The task: find one of 13 crystals that contain phosphorus whose band gap is 4.219 eV, within 0.200 eV. We calculate candidates one by one with PBE in CP2K 2026.2. We take the structures as relaxed with PBEsol. The mean atomic mass needs no new calculation. The table shows it for each candidate.

```
candidate,structure,mean atomic mass (u)
Li2Cd2PN,R3m,47.28
AgPS2,R-3,50.74
AlGaIn4As4P2,P1,76.47
TiNb2MnP2,Pmn2_1,58.43
LaPO4,I4_1/amd,38.98
GaIn4Sb2P3,R3m,86.54
Ga3InSb3P,Cm,90.03
AgP2,P2_1/c,56.61
GaAlP2,Pmm2,39.66
Ag2PbP2O7,P-1,49.74
LiZnPO4,I-4,23.90
Li4Mn4As3P,Amm2,41.94
BaPd2SbP,Cmm2,100.58
```

Earlier data on crystals that contain phosphorus show a trend. Those with a higher mean atomic mass mostly have a smaller band gap. We let this trend guide the search.

The search begins with BaPd2SbP, at a band gap of 0.000 eV.

Below the target. Next comes Li2Cd2PN, with a lower mean atomic mass of 47.28 u. It gives 0.000 eV.

The value falls short. We choose LiZnPO4, whose mean atomic mass of 23.90 u is lower. The calculation yields 4.306 eV.

This crystal fits the target of 4.219 eV. We end the search here.